**Share of In replaced by Al as a control parameter for the shear modulus of In6SbAs4P (Cm)**

For In6SbAs4P (Cm), the share of In replaced by Al is sought at which the shear modulus comes to 36.88 GPa, with a tolerance of 0.60 GPa. Each run is a PBEsol calculation in the unnamed plane-wave code. Calculations are available only at 0, 33.3, 50, 83.3 and 100 %.

A first calculation at 0 % yields 24.85 GPa.

A value that is too low at the extreme setting of the range leaves only one direction open. The search continued with 33.3 % and obtained 29.34 GPa.

A straight line through the previous two results crosses the target at about 89 %. Taking the nearest available setting, 83.3 %, yields 34.99 GPa.

The direction was right, but the step fell short, so the search proceeds to 100 %. The result is 37.03 GPa.

This lies within the tolerance, and the search ends after four runs.

The runs, interpolated, suggest that exactly 36.88 GPa corresponds to about 98.8 %.